The task is to find the biaxial strain in the (001) plane at which the band gap of KNbO3 (P4mm) reaches 2.63 eV, within 0.01 eV. This is determined by calculations with G0W0@PBE in VASP 6.6.1. Structures were taken from a prior relaxation with LDA. Runs are limited to 0, +0.75, +1.5 and +2.25 %.

The first run, at 0 %, gives 2.74 eV. Run 1 was made at an extreme setting. Its result exceeds the target, which leaves the settings on one side as the only candidates. +1.5 % follows and yields 2.53 eV. The linear estimate is +0.79 %. The next run is therefore at +0.75 %, and it gives 2.63 eV. This meets the target of 2.63 eV within the tolerance, and the search stops here.